The question is at which pressure the minimum direct gap of BaCaZrHfO6 (Pmmm) reaches 3.505 eV, to within 0.005 eV. Calculations with Quantum ESPRESSO 7.5 at the PBEsol level are used to answer it. Calculations are, however, available only at 0, 3, 6 and 9 GPa, so the answer must be drawn from these settings alone.

We begin at 0 GPa, which gives 3.469 eV. At the extreme setting tried first, the value came out too low. This leaves only the settings on one side of it, and of these 6 GPa is the next to be tried, yielding 3.533 eV. A linear estimate from the last two points places the target near 3.4 GPa, so the next run is at 3 GPa, the closest setting available. It gives 3.503 eV. The search ends at 3 GPa, which gives 3.503 eV and thus meets the target of 3.505 eV. It required three runs.